The strain along [001] under uniaxial stress at which YNiSb (half-Heusler) reaches a chosen volume per atom

Problem: find the strain along [001] under uniaxial stress for which the volume per atom of YNiSb (half-Heusler) is 21.80 Å³, within 0.03 Å³. Method: calculations with PET-OMat-S, carried out in UPET 0.3.1. The available settings are -1.5, 0, +1.5 and +3 %, and no other values can be run.

Starting at 0 %, we obtain 21.38 Å³. It is known that stretching a crystal usually gives it more volume. Since the value so far is too low, this points the search toward +1.5 %, and that setting gives 21.59 Å³.

The linear estimate from the last two runs is about +3.0 %. The closest setting we can use is +3 %, and there the result is 21.79 Å³. That result is close enough to 21.80 Å³, and the search stops after three runs.